### Which share of Si replaced by Sn puts the lattice parameter a of SiGe (zinc blende) where we want it

The question is at which share of Si replaced by Sn the lattice parameter a of SiGe (zinc blende) reaches 5.74 Å, within 0.03 Å. I answered it with PET-OMat-S calculations in UPET. The settings available are 0, 25, 50, 75 and 100 %. No other values can be run.

A first calculation at 100 % comes out at 6.21 Å. Too high on the first try, and that try was already at one end of the range. So the remaining candidates all lie on one side, and the next run uses 75 %, giving 6.06 Å. A straight line through the last two runs reaches the target at about 22 %. The nearest available setting is 25 %, which gives 5.75 Å. The run at 25 % gives 5.75 Å, which meets the target of 5.74 Å. In all, that was three runs.

For reference, here are all the runs described above, in the order they were made:

| share replaced (%) | a (Å) |
|---|---|
| 100 | 6.21 |
| 75 | 6.06 |
| 25 | 5.75 |